The density of AlWO4 (Cmmm) is to be brought to 7.616 g/cm³, with a tolerance of 0.007 g/cm³, by varying the strain along [010] under uniaxial stress. All values are obtained from PET-OMAD-S calculations in UPET. Calculations can be carried out at the following settings only: -1.5, -0.75, 0, +0.75 and +1.5 %.

A first run is made at 0 %, and a value of 7.659 g/cm³ is obtained. It is known that stretching a crystal usually lowers its density. With the current value too high, the setting is therefore moved to +1.5 %, and 7.583 g/cm³ is obtained. The linear estimate from the last two runs is about +0.85 %. Since +0.75 % is the nearest available setting, it is chosen, and it gives 7.620 g/cm³. Since this lies within the tolerance, no further run is needed.